For TiVCN (R3m), the question is what strain along [0001] under uniaxial stress gives a volume per atom of 9.07 Å³, within 0.01 Å³. Runs at different settings were calculated in UPET 0.3.1 with PET-OMAD-S. No settings other than -1.2, 0, +1.2 and +2.4 % can be used in the calculations.

A first run is made at +2.4 %, and it gives 9.16 Å³. Because stretching a crystal usually gives it more volume, and the value at this point is too high, it makes sense to move to +1.2 %. This run gave 9.11 Å³. A linear estimate from the last two runs gives about +0.2 %. The next run is therefore made at 0 %, the nearest available setting, and gives 9.06 Å³. The result is within the tolerance, so the search is complete after three runs.